The task is to determine the pressure that brings the minimum direct gap of La2ScInO6 (P2_1/c) to 3.534 eV within 0.020 eV. All runs use LDA in CP2K. Structural relaxation was done separately, with HSE06, prior to these calculations. The set of permitted settings is 0, 3, 6 and 9 GPa. Runs outside this set are not possible.

The first run, at 6 GPa, gives 3.781 eV.

With the value too high and no direction yet known, the next setting is 0 GPa. Result: 3.534 eV.

The target of 3.534 eV is met within tolerance, and the search stops here.